Target: a minimum direct gap of 1.6 eV, within 0.1 eV. Candidates: 11 crystals that contain silicon. Method: PBEsol in VASP, one candidate per run. Earlier calculations provide these mean nearest-neighbour distances for the candidates:

| candidate | mean nearest-neighbour distance (Å) |
|---|---|
| HfZnSi2O7 (C2) | 1.70 |
| Y2ZrSiO7 (Cm) | 1.86 |
| HfNiSi (half-Heusler) | 2.48 |
| Si3SnO8 (Pmmm) | 1.81 |
| Si6GeC5 (R3) | 1.94 |
| LaYSiGeO7 (P1) | 1.80 |
| SiGe2SnO8 (P1) | 1.72 |
| Si3GeO8 (P3) | 1.63 |
| Mg2HfSiO6 (Cc) | 1.83 |
| HfSiO4 (P-4m2) | 1.88 |
| Si2Ge (I-4m2) | 2.38 |

In earlier results for crystals that contain silicon, those with a larger mean nearest-neighbour distance mostly have a smaller minimum direct gap. The choice of candidate follows this trend.

The first run, on HfSiO4, yields 2.3 eV. A larger mean nearest-neighbour distance should lower the result, so Si6GeC5 (1.94 Å) follows and gives 1.6 eV. That matches the target of 1.6 eV, so this is the crystal sought. The search ends after two runs.